The exercise asked at which pressure the volume per atom of ZnCdPbO3 (P4mm) reached 15.2 Å³, within 0.1 Å³. Calculations with r2SCAN+rVV10 in VASP were used to answer it. Runs could be carried out only at 0, 1.5, 3 and 6 GPa, so the search was restricted to these settings.

The first run, at 0 GPa, gave 15.8 Å³. At this stage the value was too high. It is known that pressure lowers the volume per atom. The search therefore continued with 1.5 GPa, and the result was 15.2 Å³. The result was close enough to 15.2 Å³, within the tolerance, and the search stopped here.